## Which share of Ag replaced by Cu gives BaAg2O2 (I4_1/amd) the lattice parameter a we want

Goal: find the share of Ag replaced by Cu at which the lattice parameter a of BaAg2O2 (I4_1/amd) is 5.6654 Å, give or take 0.0070 Å. The calculations are done with PBEsol in Quantum ESPRESSO. The available settings are 0, 50, 75 and 100 %, and no others can be run.

We start at 0 % and get 5.8119 Å. The first run already used the setting at one end of the range, and the result came out too high. That leaves only the settings on one side, so the next run uses 75 %, which gives 5.7154 Å. We are closer but not yet there, so the next run goes further, to 100 %. It gives 5.6682 Å. The target of 5.6654 Å is met within the tolerance, and the search ends here.